The question is which of these 11 crystals of four elements has a volume per atom of 31.8 Å³, within 0.8 Å³. The volume per atom is calculated with PBE in VASP, one candidate at a time. Every candidate has a known mean atomic mass, shown in the following table.

```json
[
  {"candidate": "Al2In3Sb3As2", "structure": "R3m", "mean atomic mass (u)": 91.35},
  {"candidate": "LaLu2AlO6", "structure": "P3m1", "mean atomic mass (u)": 61.18},
  {"candidate": "Mg2Zn2CoO5", "structure": "Imm2", "mean atomic mass (u)": 31.83},
  {"candidate": "LiAg3Ir2O6", "structure": "C2/m", "mean atomic mass (u)": 67.58},
  {"candidate": "Na4Ta3SbO12", "structure": "P-1", "mean atomic mass (u)": 47.43},
  {"candidate": "Ca9GeSn2O3", "structure": "P-3m1", "mean atomic mass (u)": 47.92},
  {"candidate": "V2NiPtSi4", "structure": "Pm", "mean atomic mass (u)": 58.50},
  {"candidate": "K2Na2GeSe4", "structure": "Fddd", "mean atomic mass (u)": 56.97},
  {"candidate": "Sc2MnRh5B2", "structure": "P4/mbm", "mean atomic mass (u)": 68.10},
  {"candidate": "Mg2ZnCdTe4", "structure": "R3m", "mean atomic mass (u)": 92.10},
  {"candidate": "Sr2HfTiO6", "structure": "P4mm", "mean atomic mass (u)": 49.76}
]
```

In earlier results for crystals of four elements, the mean atomic mass and the volume per atom mostly rise together. A higher mean atomic mass therefore points to a larger volume per atom, and that guides the choice. The search begins with Mg2ZnCdTe4, which gives 33.6 Å³. Too high. The next candidate is Al2In3Sb3As2, whose mean atomic mass is lower at 91.35 u, and it gives 31.1 Å³. With this result inside the tolerance, the search is complete after two runs.